The strain along [0001] under uniaxial stress is varied until the mean nearest-neighbour distance of Mg3Zn2O5 (R-3m), calculated with MACE-MPA-0+D3(BJ) in MACE, lies within 0.0008 Å of 2.1119 Å. Calculations are available only at -1.5, 0, +1.5 and +3 %.

At +1.5 %, the first run gives 2.1222 Å. The value so far is too high. Since stretching a crystal usually moves its atoms apart, the next setting is -1.5 %, which gives 2.1120 Å. This meets the target of 2.1119 Å within the tolerance after two runs.